Screening crystals of space group P2 by density

We search 11 crystals of space group P2 for a density of 6.936 g/cm³, within 0.100 g/cm³, using PBE calculations in VASP, one candidate after another. Each candidate's mean atomic mass is given below. It does not need to be calculated:

| candidate | mean atomic mass (u) |
|---|---|
| MgHgW2O8 | 60 |
| LuYTa2O8 | 63 |
| Na6BiSbO8 | 37 |
| Fe2WMoO8 | 43 |
| ZrTiSi2Ge2 | 57 |
| Sn2Sb | 120 |
| MgZnW2O8 | 49 |
| HfTiVMoO8 | 42 |
| MgCdW2O8 | 53 |
| AlGaCdS4 | 48 |
| GeSn | 96 |

Earlier results for crystals of space group P2 show that those with a higher mean atomic mass mostly have a higher density, and this guides the choice.

1. We start with GeSn. Its density comes out as 6.653 g/cm³.
2. With the value below the target, Sn2Sb is chosen for its higher mean atomic mass of 120 u. It yields 6.910 g/cm³.

The search among the candidates therefore ends with this crystal, whose result lies within the tolerance.